### Screening crystals that contain germanium for a chosen minimum direct gap

Among 9 crystals that contain germanium, we look for one whose minimum direct gap equals 2.089 eV to within 0.100 eV. The minimum direct gap is calculated with r2SCAN in VASP, one candidate after another. The geometries entering these calculations come from a prior relaxation with PBEsol. As a guide, the following table gives the known mean atomic mass of each candidate.

```
candidate  structure  mean atomic mass (u)
Y2TiGeO6         R32                 39.43
ZrTiGe2O6       I4mm                 38.03
Hf2GeSnO8       Immm                 56.36
Zr2GePbO6     P4/mmm                 55.83
Ti2GeO6         C222                 29.37
Ti3GeO8         P2/m                 28.69
MgGeN2          R-3m                 31.24
SiGe9          I-4m2                 68.18
GeSnO4        Pmn2_1                 42.56
```

Our choice is guided by earlier results for crystals that contain germanium, in which a higher mean atomic mass mostly went along with a smaller minimum direct gap.

Our first choice is Y2TiGeO6, for which we obtain 0.859 eV.

To raise the result, a candidate with a lower mean atomic mass is selected: Ti3GeO8 (28.69 u), giving 2.023 eV.

The result lies close enough to the target of 2.089 eV, and this crystal is therefore the one sought.